Question: at which strain along [0001] under uniaxial stress does the density of SiC (R3m) reach 3.219 g/cm³, within 0.006 g/cm³? Calculations with PET-OMat-S in UPET 0.3.1 answer it. The accessible settings are limited to -3.6, -2.4, -1.2 and 0 %.

The search starts at -3.6 %, which gives 3.268 g/cm³. The result so far is too high. As stretching a crystal usually lowers its density, the search moves to -2.4 %, which yields 3.238 g/cm³.

By a straight line through the last two points, the target lies at about -1.6 %. -1.2 % is nearest and gives 3.207 g/cm³. The target 3.219 g/cm³ lies between the results of the neighbouring settings -2.4 % and -1.2 %, yet both miss the tolerance. Closest: -1.2 %, giving 3.207 g/cm³. Linear interpolation puts the target at about -1.7 %.